The search covers 9 crystals of space group I-4 that contain carbon, with the goal of a Debye temperature of 758 K within 20 K. One candidate at a time is calculated with PBEsol, run in VASP.

For each candidate, the volume per atom has been computed before. The following table lists these values.

<table>
<tr><th>candidate</th><th>volume per atom (Å³)</th></tr>
<tr><td>Si4PbC5</td><td>11.535</td></tr>
<tr><td>Si4SnC5</td><td>11.269</td></tr>
<tr><td>Si9C</td><td>17.576</td></tr>
<tr><td>Si4GeC5</td><td>10.643</td></tr>
<tr><td>GeCS4</td><td>19.042</td></tr>
<tr><td>GeCO4</td><td>11.027</td></tr>
<tr><td>ZrSi4C5</td><td>11.356</td></tr>
<tr><td>HfSi4C5</td><td>11.290</td></tr>
<tr><td>Si4GeSnC2</td><td>15.759</td></tr>
</table>

Previous work on crystals of space group I-4 that contain carbon indicates that a larger volume per atom usually accompanies a lower Debye temperature. This relation helps decide which candidate to try next. The first candidate is Si9C, and its Debye temperature comes out as 681 K. Since the last result is too low, Si4GeSnC2 is chosen next for its smaller volume per atom of 15.759 Å³. The calculation gives 568 K. The calculation for Si4GeSnC2 did not follow the rule of thumb, as its result lies further from the target. The volume per atom is thus only a rough guide, and the search proceeds. As the result falls short of the target, we turn to a crystal with a smaller volume per atom, namely Si4PbC5 (11.535 Å³), which yields 766 K. This is the crystal the search was looking for, so no further candidates need to be checked.